Which of 11 crystals of three elements has a maximum zone-centre phonon frequency without LO shift of 733 cm⁻¹, within 20 cm⁻¹? Candidates were calculated one after another with HSE06 in the unnamed code.

Earlier calculations provide the volume per atom for every candidate, as given below.

```
candidate  structure  volume per atom (Å³)
Hf2TiC3       I4/mmm                11.737
La2CuPd       P4/mmm                24.905
Ti2TaW5       I4/mmm                16.017
HfTaSi        P4/nmm                17.761
Ti2VC3          Immm                 9.488
LaLuS3          Pnma                24.431
Al4Ni3Ag      P4/mmm                12.830
TaMoSi         P-62m                15.110
AlCu2Sn3        Fmm2                19.468
Ta2Al3Ir    P6_3/mmc                15.204
HfTaGe        I4/mmm                18.270
```

In earlier results for crystals of three elements, those with a larger volume per atom were mostly found to have a lower maximum zone-centre phonon frequency without LO shift, and the candidates were selected accordingly. Starting with LaLuS3, we obtain a maximum zone-centre phonon frequency without LO shift of 348 cm⁻¹. With the value below the target, we turned to Ta2Al3Ir, whose volume per atom is smaller at 15.204 Å³, giving 543 cm⁻¹. The result falls short of the target. Moving to a smaller volume per atom, we calculated Ti2VC3 (9.488 Å³) and obtained 720 cm⁻¹. The search among crystals stopped here, with the sought crystal identified after three runs.